## Candidates among crystals that contain gold with a prescribed Debye temperature

Here the aim was a Debye temperature of 117 K, within 4 K, among 10 crystals that contain gold. Each candidate was calculated in turn at the PET-MAD-S 1.6 level in UPET.

Values of the volume per atom from earlier calculations are available for all candidates and are collected in the table below.

```
candidate           volume per atom (Å³)
Mg2AgAu (P4/mmm)                    17.6
Li4AgAuSb2 (P-4m2)                  17.9
KNa3Au8 (P3m1)                      21.0
CdAu4 (R-3m)                        18.2
Cu3Au5Sn8 (P2/m)                    21.3
NaAuSe (P6_3/mmc)                   23.0
RbK2Au3Sb2 (R3m)                    31.7
GaAuAsP (R3m)                       22.0
AuPtSn8 (C222)                      24.8
InAg9AuBi (Amm2)                    18.8
```

Among crystals that contain gold, a larger volume per atom has mostly gone with a lower Debye temperature in earlier results. The search was guided by this relation.

1. We began with NaAuSe, whose Debye temperature comes out as 153 K.
2. Being too high, the value calls for a larger volume per atom. For AuPtSn8, with 24.8 Å³, the result is 179 K.
3. Moving away from the target, the result of AuPtSn8 shows that the volume per atom is not the only relevant factor. We continued with further candidates. With the value above the target, we turned to RbK2Au3Sb2, whose volume per atom is larger at 31.7 Å³, giving 116 K.

This crystal is therefore the one sought, and the search ended after three runs.